### Locating the pressure at which C (diamond) attains a required elastic constant C44

The aim here is to find the pressure for which C (diamond) has an elastic constant C44 of 562.7 GPa, to within 2.0 GPa. Calculations were carried out with Quantum ESPRESSO 7.5 at the PBE level. Runs are available at 0, 3, 6, 9 and 12 GPa and at no other settings.

We began at 3 GPa, which yields 570.2 GPa. As the result lies above the target and one point alone does not show which way to proceed, we tried 6 GPa next, obtaining 578.8 GPa. The last two values, joined by a straight line, point to about 0.4 GPa. Since 0 GPa is the closest available setting, it was used next and gives 561.3 GPa. This lies within the tolerance, and the search ends here.